### The formation energy of crystals of space group P3m1: selection of a crystal with the wanted value

Among 9 crystals of space group P3m1, one with a formation energy of 0.2886 eV/atom within 0.0300 eV/atom is searched for. Each candidate is calculated in turn with PBEsol using the unnamed code. Known values of the mean atomic mass for all candidates are as follows.

```
candidate      mean atomic mass (u)
ZrTa2SiC4                        66
TiWSi                            87
Ge2Pb3C                         130
Ga2AsN                           57
MnFeNi                           56
ZrTi3Re8                        144
GeSn2Pb5                        168
Ca4AlGa3Si4H4                    32
Y2AlGaN4                         41
```

In choosing among the candidates, use is made of the observation that, for crystals of space group P3m1, a higher mean atomic mass mostly goes with a higher formation energy.

The search starts with ZrTi3Re8, for which −0.2212 eV/atom is obtained. Since the value is too low, GeSn2Pb5 is calculated next for its higher mean atomic mass of 168 u. The result is 0.2860 eV/atom. This matches 0.2886 eV/atom within the tolerance, so the search is concluded with this crystal.